**A crystal with a chosen band gap among films that contain barium**

Candidates from a set of 12 films that contain barium are calculated one at a time with LDA in GPAW 26.7.0, until one shows a band gap of 2.453 eV within 0.100 eV.

The table below lists the mean nearest-neighbour distance of each candidate from earlier calculations.

```
candidate,crystal structure,film,mean nearest-neighbour distance (Å)
BaCO3(001),Pnma,4.4 Å,1.546
BaSnS2(010),P2_1/c,17.8 Å,2.664
BaSi2(11-20),P6/mmm,4.1 Å,2.668
BaS(110),rock salt,8.9 Å,2.987
Ba2SnO4(001),I4/mmm,6.6 Å,2.257
BaSrSnO4(001),–,"13 Å, Sr at the surface",2.202
BaZn2As2(010),Pnma,4.2 Å,2.539
Ba2SrS3(001),–,"9 Å, Ba at the surface",2.954
BaCuP(11-20),P6_3/mmc,8.2 Å,2.516
BaPb3(0001),R-3m,22.6 Å,3.319
Ba2PCl(11-20),R-3m,11.4 Å,3.068
BaCuTeF(100),P4/nmm,4.3 Å,2.523
```

The choice follows a trend from earlier results for films that contain barium: those with a larger mean nearest-neighbour distance mostly show a smaller band gap. A first calculation for BaSi2(11-20) gives 0.000 eV. To bring the value up, we select BaSrSnO4(001), whose mean nearest-neighbour distance of 2.202 Å is smaller, and obtain 2.858 eV. The last two results place the target at a mean nearest-neighbour distance of about 2.268 Å on a straight line. Nearest among the remaining crystals is Ba2SnO4(001) (2.257 Å), which gave 2.482 eV. With this result, the search finds the crystal that matches the target of 2.453 eV.